I looked for the biaxial strain in the (111) plane at which Mg3ZnTe4 (P-43m) has a mean nearest-neighbour distance of 2.720 Å, within 0.002 Å. The runs used TPSS in VASP. We can only run it at -2, -1, 0, +1 and +2 %.

First I tried 0 %. The result was 2.732 Å.

The value so far is too high. We know that stretching a crystal usually moves its atoms apart. So I tried -1 % next. It gives 2.720 Å. This lies within the tolerance of the target. The search took two runs.